To find the biaxial strain in the (010) plane at which ScAlN2 (C2/m) had a density of 4.26 g/cm³, within 0.01 g/cm³, a series of LDA calculations was run in SIESTA. Runs could be performed only at -1.6, -0.8, 0, +0.8 and +1.6 %.

The first run, at 0 %, gave 4.31 g/cm³.

The result up to this point had been too high. As stretching a crystal usually lowers its density, +0.8 % lay on the side that should correct this, and it gave 4.26 g/cm³. That value was close enough to 4.26 g/cm³, and no further runs were made. In total the search took two runs.